### A search over the biaxial strain in the (001) plane for a target density in TaC (rock salt)

For TaC (rock salt), the task is to find the biaxial strain in the (001) plane at which the density comes to 14.22 g/cm³, give or take 0.02 g/cm³. The runs were done with revPBE in SIESTA. Since the calculations can only be done at -0.5, 0, +0.5 and +1 %, the question really comes down to which of these settings gets closest.

A first run at 0 % gives 14.11 g/cm³. The current result is too low, and stretching a crystal usually lowers its density. Putting those two together, the next setting to try was -0.5 %. It gave 14.23 g/cm³. This is close enough to the target of 14.22 g/cm³, and the search ends after two runs. An interpolation between the runs puts exactly 14.22 g/cm³ at about -0.458 %.